The question was which of 9 crystals that contain zinc came to a formation energy of -2.73 eV/atom, within 0.02 eV/atom. Candidates were calculated one after the other with PBEsol in VASP 6.6.1. Known from previous calculations, the mean nearest-neighbour distance of the candidates was as follows.

```
candidate,structure,mean nearest-neighbour distance (Å)
Mg2Zn2OF6,Pmmn,1.976
LiZnP,half-Heusler,2.458
CaZn2,Imma,2.752
ZnPb3Se2S2,P3m1,2.640
Zn3Te2S,P3m1,2.472
VZn2Au,P4/mmm,2.690
Zn4TeSe3,P3m1,2.463
Na6ZnGa2,C2/m,2.875
Mn2Zn2SbAs,P4mm,2.568
```

For crystals that contain zinc, earlier results showed mean nearest-neighbour distance and formation energy rising together: where the mean nearest-neighbour distance was larger, the formation energy was mostly higher as well. The candidates were chosen accordingly.

The search began with ZnPb3Se2S2. Result: -0.39 eV/atom. Too high, so a crystal with a smaller mean nearest-neighbour distance was taken next: LiZnP (mean nearest-neighbour distance 2.458 Å). It gave -0.55 eV/atom. Result too high. Moved to a smaller mean nearest-neighbour distance with Mg2Zn2OF6 (1.976 Å): -2.74 eV/atom. Its result lay within the tolerance, so this was the crystal looked for. The search ended after three runs.